# Tuning the density of Cr2Tl (I4/mmm) by biaxial strain in the (001) plane

Which biaxial strain in the (001) plane gives Cr2Tl (I4/mmm) a density of 11.23 g/cm³ within 0.01 g/cm³? Calculations with PBE in GPAW answer this. Calculations are available only at -3, -1.5, 0, +1.5 and +3 %.

We start at +3 % and obtain 10.95 g/cm³. The current value is too low. It is known that stretching a crystal usually lowers its density. Accordingly, +1.5 % comes next and yields 11.09 g/cm³. By a linear estimate, the target lies at about 0.0 %. The next run uses 0 %, the nearest available, and gives 11.19 g/cm³. The last step did not go far enough. Continuing in the same direction to -3 % yields 11.26 g/cm³. A straight line through the last two results puts the target near -1.7 %. We run the nearest available setting, -1.5 %, and get 11.22 g/cm³. This is within the tolerance, so the search ends after five runs.